The aim is to find the pressure at which Si3Sn (P3m1) has a mean nearest-neighbour distance of 2.4324 Å within 0.0010 Å, using GFN1-xTB calculations in tblite. Runs are available only at 0, 1, 2 and 3 GPa.

At 0 GPa, the starting point, the result is 2.4423 Å.

The current value is too high, and pressure usually brings the atoms closer together. This points to 2 GPa as the next setting. It gives 2.4243 Å.

A linear estimate from the last two runs puts the target near 1.1 GPa. The closest setting available is 1 GPa, and it yields 2.4329 Å.

This is within the tolerance, and the search ends.